**Which of the crystals of space group P-6m2 that contain antimony has the wanted Young's modulus?**

The question here is which of 11 crystals of space group P-6m2 that contain antimony reaches a Young's modulus of 160 GPa, give or take 6 GPa. We calculated the Young's modulus one candidate at a time, using PET-OMAD-S in UPET 0.3.1. For each candidate, the mean nearest-neighbour distance is known from previous calculations:

| candidate | mean nearest-neighbour distance (Å) |
|---|---|
| Cu2BiSb | 2.6108 |
| Mg6GaSb | 3.0702 |
| Sn2SbI | 3.1374 |
| Sn2SbBr | 3.0964 |
| Mo2SbAs | 2.5780 |
| Ba2Cu2SbP | 2.7829 |
| Hf2Be2AlSb | 2.4757 |
| In2Bi3Sb | 3.1221 |
| LaRu3SiSb | 2.6233 |
| Na3Li3Sb2 | 2.9198 |
| Sn2SbCl | 3.0695 |

For crystals of space group P-6m2 that contain antimony, a larger mean nearest-neighbour distance usually goes along with a lower Young's modulus, based on earlier results. This helped us choose the next candidate.

For Sn2SbI, our first candidate, we get a Young's modulus of 41 GPa. That falls short of the target. Moving to a smaller mean nearest-neighbour distance, we tried Ba2Cu2SbP at 2.7829 Å, which gives 71 GPa. The value is below the target, so we picked Hf2Be2AlSb, which has a smaller mean nearest-neighbour distance (2.4757 Å). Its result is 158 GPa. This matches 160 GPa within the tolerance, so the search is over.